I wanted to know at which share of Ca replaced by La the volume per atom of Sr3Ca4 (Cm) would come to 43.1 Å³, within 0.2 Å³. This was worked out with WC calculations in SIESTA. For this question, the available settings were 0, 37.5, 62.5, 87.5 and 100 %, and each run used one of these values.

At 87.5 %, the first calculation gave 40.3 Å³.

The value was below the target. Since one run could not show the direction, a second run was made at 62.5 %, which gave 41.4 Å³.

From a straight line through the two most recent runs, the target lay at about 24 %. The next run was made at 37.5 %, the nearest available setting, and gave 42.4 Å³.

Moving in the same direction, the next run was made at 0 %, further on than before. It gave 43.1 Å³.

This result was close enough to the target of 43.1 Å³, and the search was stopped after four runs.